Finding the shear strain between [0001] and [11-20] that gives AlIn2N3 (P-3m1) a wanted c-axis lattice thermal conductivity at 300 K

Question: what shear strain between [0001] and [11-20] gives AlIn2N3 (P-3m1) a c-axis lattice thermal conductivity at 300 K of 7.42 W/(m K), within 0.06 W/(m K)? Runs at several settings with PBEsol in Quantum ESPRESSO answer it. The calculations are limited to 0, +1.5, +3 and +4.5 %, and no other settings are possible.

A first calculation at 0 % gives 7.82 W/(m K).

First run: extreme setting, value too high. Only the settings on one side remain, so +1.5 % comes next. Result: 7.40 W/(m K).

The result falls within the tolerance. No further runs are needed.